The aim is a longitudinal speed of sound of 4.99 km/s, within 0.20 km/s, among 12 crystals that contain silicon. Each candidate gets its own PBE calculation in CP2K. From earlier runs, the volume per atom of each candidate is as follows.

| candidate | structure | volume per atom (Å³) |
|---|---|---|
| ZnSiN2 | P-6m2 | 10.4 |
| Si4GeC3 | P-43m | 12.9 |
| HfSi2SnO8 | I-4m2 | 11.1 |
| SiPb3 | R3m | 37.6 |
| Si3Sn | P-4m2 | 23.9 |
| Si2GeSn | Fmm2 | 26.3 |
| YTaSi2O8 | I-4m2 | 11.2 |
| HfVSi2 | Pmmm | 15.3 |
| ZnSiO3 | Pnma | 8.6 |
| Nb2CrSi6 | C222 | 13.9 |
| Mg2Si | antifluorite | 21.4 |
| BaSi2 | P4_332 | 25.7 |

Previous data on crystals that contain silicon link a larger volume per atom to a lower longitudinal speed of sound in most cases, and that steers which candidate comes next. First candidate: HfSi2SnO8, with a longitudinal speed of sound of 7.20 km/s. With the value too high, Mg2Si comes next for its larger volume per atom of 21.4 Å³, and it gives 7.69 km/s. Mg2Si moves the value away from the target, contrary to the rule of thumb. The volume per atom alone does not decide the outcome, so the search continues. With the value too high, SiPb3 comes next for its larger volume per atom of 37.6 Å³, and it gives 2.56 km/s. Too low. Next is Si2GeSn, which has a smaller volume per atom (26.3 Å³), giving 5.06 km/s. Close enough to 4.99 km/s. This crystal is the one, found after four runs.